This search looks for a work function of 4.689 eV, within 0.010 eV, among 8 films with (010) faces that contain germanium. Each candidate is calculated in turn, using PBEsol in GPAW 26.7.0. Earlier calculations give the mean nearest-neighbour distance of every candidate. The values are listed below.

| candidate | crystal structure | film | mean nearest-neighbour distance (Å) |
|---|---|---|---|
| NbWSi2Ge2(010) | Cm | 8.2 Å | 2.591 |
| Si3GeSn6As2(010) | – | 8 Å, As at the surface | 2.590 |
| CoPtSiGe(010) | Pmc2_1 | 6.0 Å | 2.298 |
| PdGe(010) | Pnma | 5.4 Å | 2.455 |
| SiGeSn2(010) | Cm | 5.5 Å | 2.714 |
| Ge2Sn3Pb(010) | Imm2 | 20.1 Å | 2.706 |
| Si6GeC(010) | Cm | 7.3 Å | 2.112 |
| NiGe(010) | Pnma | 5.1 Å | 2.307 |

The choice follows a trend seen in earlier results for films with (010) faces that contain germanium. When the mean nearest-neighbour distance is larger, the work function is mostly smaller.

The first candidate is Ge2Sn3Pb(010). Its work function comes out as 4.380 eV. This falls short. The next candidate, PdGe(010), has a smaller mean nearest-neighbour distance of 2.455 Å. Its result is 4.499 eV. Below the target, so we move to a smaller mean nearest-neighbour distance. CoPtSiGe(010) has 2.298 Å and gives 4.683 eV. This crystal is the match. The search took three runs.